# Finding the pressure that gives AlBP2 (P-4m2) the lattice parameter a we want

We want the pressure at which the lattice parameter a of AlBP2 (P-4m2) reaches 3.4159 Å, within 0.0090 Å, and we find it with PBE+D3(BJ) calculations in CP2K. The settings we can actually compute are 0, 5, 10, 15 and 20 GPa, and that is the full list.

At 0 GPa, our first calculation gives 3.4638 Å. Right now we are too high. Here the physics helps: pressure usually shortens the lattice parameters. That points us to 5 GPa, which gives 3.4116 Å. That falls inside the tolerance around the target, and we are done after two runs. If we interpolate between the runs, we hit exactly 3.4159 Å at about 4.59 GPa.